# Finding the biaxial strain in its plane that gives GaIn3Se3S (single layer) the wanted minimum direct gap

The goal is a minimum direct gap of 1.400 eV for GaIn3Se3S (single layer), within 0.040 eV. We vary the biaxial strain in its plane and calculate each setting with PBE in GPAW 26.7.0. The workflow accepts only -2.4, -1.2, 0, +1.2 and +2.4 % as settings, so the answer has to come from this list.

We start at 0 % and get 1.608 eV. The value is too high. With only one run we cannot tell the direction, so a second run at +1.2 % follows and gives 1.403 eV. The result falls within the tolerance, and we stop after two runs.